# Which of the crystals of space group P3m1 has the minimum direct gap I want?

I had 14 crystals of space group P3m1 and wanted one with a minimum direct gap of 1.17 eV, give or take 0.10 eV. Using LDA in SIESTA 5.4.2, I calculated the minimum direct gap for one candidate after another. I started from earlier calculations, which provide the formation energy of every candidate, as listed below.

| candidate | formation energy (eV/atom) |
|---|---|
| Al4Sb3As | -0.22 |
| HgPbSeS | -0.27 |
| Y2AlInN4 | -1.43 |
| Mg2PI | -0.75 |
| Ga2InP3 | -0.30 |
| AlGa5As6 | -0.36 |
| Mg4Te2SeS | -1.08 |
| Mg4SiSnO8 | -2.85 |
| ScGaInN3 | -1.05 |
| Zn3TeS2 | -0.66 |
| MgCdSeS | -0.99 |
| ScInBN3 | -0.54 |
| Cd5HgTe6 | -0.20 |
| Li4I3Cl | -1.65 |

Earlier results for crystals of space group P3m1 show that those with a higher formation energy mostly have a smaller minimum direct gap, and I used this to guide my choice.

First up is Al4Sb3As, with a minimum direct gap of 0.38 eV.

The result is below the target, so I picked Mg2PI, whose formation energy is lower at -0.75 eV/atom. It gives 1.19 eV.

With this, the search is over: this crystal is the one I was after.